We look for a crystal with a work function of 4.68 eV, allowing 0.05 eV, among 12 films with (11-20) faces that contain antimony. One candidate at a time is calculated with PBEsol in VASP 6.6.1.

Values of the mean nearest-neighbour distance for all candidates, known from earlier calculations, are given here.

```
candidate,crystal structure,film,mean nearest-neighbour distance (Å)
Ca4Sb2Se(11-20),P-6m2,9.9 Å,2.89
MnSb(11-20),NiAs type,6.0 Å,2.66
AgSbTe2(11-20),R-3m,6.4 Å,2.87
Na6BiSb(11-20),P-6m2,8.0 Å,3.06
AlIn2SbP2(11-20),P-3m1,3.8 Å,2.49
SrHfBiSb(11-20),R3m,6.4 Å,2.97
VGe2Sb(11-20),R3m,5.4 Å,2.51
Al2SbAs(11-20),R3m,6.3 Å,2.51
MnSiSb2(11-20),P3m1,4.0 Å,2.55
Cr2SbTe(11-20),P-6m2,6.0 Å,2.65
HoScSb2(11-20),R-3m,4.2 Å,2.88
InAuSb2(11-20),P3m1,8.6 Å,2.69
```

Within films with (11-20) faces that contain antimony, the work function has mostly been smaller where the mean nearest-neighbour distance is larger, according to earlier results. This rule, limited to films with (11-20) faces that contain antimony, steers the choice of candidates.

We begin with AgSbTe2(11-20). Its work function comes out as 4.61 eV.

Since the result lies below the target, we turn to a crystal with a smaller mean nearest-neighbour distance. This is InAuSb2(11-20), at 2.69 Å, and it gives 4.43 eV.

Contrary to the rule of thumb, InAuSb2(11-20) takes the value further from the target. Clearly the mean nearest-neighbour distance is not the only factor, and we go on. Since the result lies below the target, we turn to a crystal with a smaller mean nearest-neighbour distance. This is Cr2SbTe(11-20), at 2.65 Å, and it gives 4.43 eV.

The result falls short, and the next choice is VGe2Sb(11-20), whose mean nearest-neighbour distance of 2.51 Å is smaller. It yields 4.28 eV.

This is a step in the wrong direction. For VGe2Sb(11-20) the mean nearest-neighbour distance did not predict the result well, which shows that other factors matter too. The search goes on. Since the result lies below the target, we turn to a crystal with a smaller mean nearest-neighbour distance. This is AlIn2SbP2(11-20), at 2.49 Å, and it gives 4.70 eV.

This crystal meets the target of 4.68 eV, and the search stops after five runs.